### Matching a target formation energy within crystals of space group C222

The question is which of 11 crystals of space group C222 reaches a formation energy of −1.798 eV/atom, within 0.070 eV/atom. Each candidate is calculated in turn, with r2SCAN in VASP. Earlier calculations give the volume per atom of each candidate. The table lists them.

```
candidate    volume per atom (Å³)
NiCuSn8                     23.28
NiAuSn8                     23.99
HfNb3O8                     12.47
Y2Sc5GaN8                   12.13
Zr3TaSi8                    15.95
ZrHfGe2Se8                  27.52
Ti2TaAl6                    16.61
NiAgSn8                     24.17
Al8Cu2PtRu                  15.09
AlGaInSb2As                 23.35
AlGa2In2Sb5                 31.48
```

Earlier data on crystals of space group C222: volume per atom and formation energy mostly rise together. So a larger volume per atom points to a higher formation energy. This guides the selection. First candidate: NiAgSn8. Its formation energy comes out at 0.068 eV/atom. This is too high. The next choice is Y2Sc5GaN8, whose volume per atom is smaller, at 12.13 Å³. It gives −1.813 eV/atom. It matches −1.798 eV/atom within the tolerance. The search ends with this crystal.